Out of 11 crystals that contain magnesium, we wanted the one whose elastic constant C12 is 29.7 GPa, give or take 3.0 GPa. Each candidate was calculated in turn with MACE-MPA-0, using MACE. The table below lists the formation energy for each candidate, as known from earlier calculations.

```
candidate             formation energy (eV/atom)
Mg4ZrSnO8 (F-43m)                         −2.715
Mg5ZnO6 (P4/mmm)                          −2.601
MgIn2SbP (P6_3mc)                         −0.173
MgHfO3 (R-3)                              −3.333
MgZnCd4O6 (P3m1)                          −1.446
Mg2AlInO5 (P6_3/mmc)                      −2.609
SrMgTi2O6 (Fm-3m)                         −2.971
Mg2ZnCuO4 (P4/mmm)                        −1.931
MgHgTe2 (P3m1)                            −0.541
Mg2Sc6N (Fm-3m)                           −0.440
Y3MgO (Pm-3m)                             −1.259
```

Among crystals that contain magnesium, a higher formation energy has mostly gone with a lower elastic constant C12 in earlier results. I used that to guide the choice. I started with Mg5ZnO6, which gives 53.8 GPa. The result is above the target. I therefore moved to a crystal with a higher formation energy, namely Mg2ZnCuO4 (−1.931 eV/atom), which gives 128.2 GPa. This time the rule of thumb failed: Mg2ZnCuO4 ended up further from the target. Clearly there is more to it than the formation energy, but the search continues. Since the last result is too high, tried MgIn2SbP (a higher formation energy, −0.173 eV/atom) and got 30.0 GPa. This crystal is the answer, since its result is within the tolerance of the target.